Selection of crystals that contain vanadium by degree of spin polarisation near the Fermi level

Which of 12 crystals that contain vanadium has a degree of spin polarisation near the Fermi level of 20.91 %, within 3.00 %? The degree of spin polarisation near the Fermi level is calculated for one candidate at a time with PW91 in FLEUR. All structures are those obtained by prior relaxation with PBEsol.

The candidates, with their known mean atomic mass:

```
candidate  structure  mean atomic mass (u)
V3Se4           C2/m                  67.0
HfVN2         P4/mmm                  64.4
VPt3          I4/mmm                 159.0
VO2         P4_2/mnm                  27.6
V2SnPbH2        Pmm2                  71.6
ScZrVMn         Pmmm                  60.5
VPb3           Pm-3n                 168.1
TiVCN           P3m1                  31.2
ZrVGe2        P4/mmm                  71.9
VFe        CsCl type                  53.4
TiVO4           Cmmm                  27.1
VPd3          I4/mmm                  92.6
```

Earlier results for crystals that contain vanadium show that those with a higher mean atomic mass mostly have a lower degree of spin polarisation near the Fermi level, which guides the choice of candidates. For V2SnPbH2, the first candidate, the degree of spin polarisation near the Fermi level comes out as 32.87 %. Too high, so the search turns to a higher mean atomic mass, choosing VPd3 (92.6 u), which gives 29.21 %. The value is too high. VPt3 is calculated next, because its mean atomic mass of 159.0 u is higher. The result is 30.14 %. With VPt3 the result moved away from the target, so mean atomic mass is an imperfect guide. To lower the result, VPb3, with a higher mean atomic mass of 168.1 u, is calculated next: 22.82 %. This crystal is therefore the one sought, and the search ends.